Finding the biaxial strain in the (110) plane that gives Mn2Co2N (P4/mmm) the wanted strain normal to the plane

This memo tracks a search on Mn2Co2N (P4/mmm). The biaxial strain in the (110) plane is varied until the strain normal to the plane is 0.72 % within 0.20 %. All runs use PBEsol in SIESTA 5.4.2. Runs are possible at -2, -1, +1 and +2 % only.

Run 1 at +1 % gives -0.81 %. It is known that a crystal that is stretched in a plane usually gets thinner across it. The value is too low, so -2 % is the next setting. It gives 1.75 %. The last two points, joined by a straight line, hit the target near -0.8 %. Next run: -1 %. Result: 0.84 %. The target was 0.72 %. This result is within the tolerance, so the search stops.

Run log, in chronological order:

```
strain (%)  normal strain (%)
1                       -0.81
-2                       1.75
-1                       0.84
```